Screening crystals that contain tellurium for a chosen band gap

Which of 13 crystals that contain tellurium has a band gap of 2.5 eV, within 0.1 eV? The band gap is computed one candidate at a time with TASK in GPAW. The crystal structures used here were relaxed with PBEsol first. The table gives the mean atomic mass, known beforehand for all candidates.

```
candidate,structure,mean atomic mass (u)
Zn6Te5Se,P3m1,92
Mg2ZnHgTe4,Cm,103
In3AuP2Te2,P-4m2,107
Zn2Cd2TeSe3,P3m1,90
MnZn3Te3Se,Amm2,89
Pb2TeSe,R-3m,155
ZnPbTe2,R3m,132
BeCdTeSe,P3m1,82
Li2HgSiTe3S,Cm,82
ScBiTeO2,I4mm,83
ZnHg2Te2S,Imm2,126
Hg2TeSe,P3m1,152
BeHg2Te2S,Imm2,116
```

Among crystals that contain tellurium, those with a higher mean atomic mass have mostly had a smaller band gap in earlier results. That guides which candidate to try.

First up: Mg2ZnHgTe4, giving 1.9 eV. Too low. A lower mean atomic mass should help, so the next candidate is BeCdTeSe, with a mean atomic mass of 82 u. It gives 2.6 eV. That is the one, so no further candidates need to be checked.